Search over pressure for a target mean nearest-neighbour distance in SnC (P6_3mc)

The question here is at which pressure the mean nearest-neighbour distance of SnC (P6_3mc) reaches 2.147 Å, within 0.003 Å. We answer it with calculations using CHGNet 0.3.0+D3(BJ) in the chgnet package. Calculations are available only at the following settings: 0, 3, 6 and 12 GPa.

At 6 GPa, the first run gives 2.157 Å. At this point the result is too high. It is known that pressure usually brings the atoms closer together. The search therefore continues with 12 GPa, and the value becomes 2.141 Å. The search ends without a match. Between 6 GPa and 12 GPa the result crosses 2.147 Å, yet both miss the tolerance. 12 GPa comes closest, giving 2.141 Å. By linear interpolation, the target would be reached near 9.8 GPa.